Question: what share of Mo replaced by W gives Mo2Te3Se (Pmm2) a density of 9.39 g/cm³, within 0.10 g/cm³? The runs below use rev-vdW-DF2 as implemented in VASP. Available settings: 0, 25, 50, 75 and 100 %. Calculations at other settings are not possible.

My first run is at 50 %. It gives 8.46 g/cm³. This is too low. A single run does not tell me the direction, so I add a run at 0 % and get 7.48 g/cm³. Drawing a straight line through the last two results puts the target near 97 %. At 100 %, the nearest setting, I obtain 9.44 g/cm³. This run, at 100 % with 9.44 g/cm³, meets the target. I stop here after three runs.